## Screening of crystals of space group R-3m that contain boron for a target density

Calculations with PBE in the unnamed plane-wave code are used to find, among 11 crystals of space group R-3m that contain boron, a crystal whose density equals 2.8 g/cm³ to within 0.3 g/cm³. Only one candidate is calculated at a time. The mean atomic mass of each candidate is already known and is listed in the following table.

| candidate | mean atomic mass (u) |
|---|---|
| B4N | 11 |
| In3B2As | 74 |
| PdB3 | 35 |
| HfB4 | 44 |
| Mg2PtB6 | 34 |
| Ga2B3 | 34 |
| HfB | 95 |
| B2Bi3 | 130 |
| B6C | 11 |
| CaB | 25 |
| NaB6 | 13 |

Among crystals of space group R-3m that contain boron, earlier results indicate that the density is mostly higher where the mean atomic mass is higher. This trend was used in selecting candidates.

The calculation for B2Bi3, chosen as the first candidate, gives 9.7 g/cm³. With the result above the target, HfB4 is selected next for its lower mean atomic mass of 44 u. This yields 6.4 g/cm³. This result is too high, so a crystal with a lower mean atomic mass is taken next: B4N, with a mean atomic mass of 11 u. It gives 2.4 g/cm³. Assuming a linear relation between the last two points, the target corresponds to a mean atomic mass of roughly 14 u. Among the candidates left, NaB6 is closest at 13 u, and it yields 2.8 g/cm³. As this value lies within the tolerance of the target, the search among the crystals was concluded with this candidate.